Objective: find the strain along [100] under uniaxial stress at which the electronic permittivity of W2TeS3 (Pmc2_1) reaches 13.05, within 0.01. Method: PBE+D3(BJ) calculations in VASP. The accessible settings are limited to -3.6, -2.4, -1.2 and 0 %.

A first calculation at 0 % returns 12.99.

The extreme setting used first gave a value below the target, so the search continues on one side only, with -1.2 %. The result is 13.00.

Correct direction, insufficient step. Next: -2.4 %. Result: 13.05.

This satisfies the tolerance, so no further runs are needed. Total: three runs.

The following table records each run described above, in the order performed.

```
strain (%)  electronic relative permittivity
0                                      12.99
-1.2                                   13.00
-2.4                                   13.05
```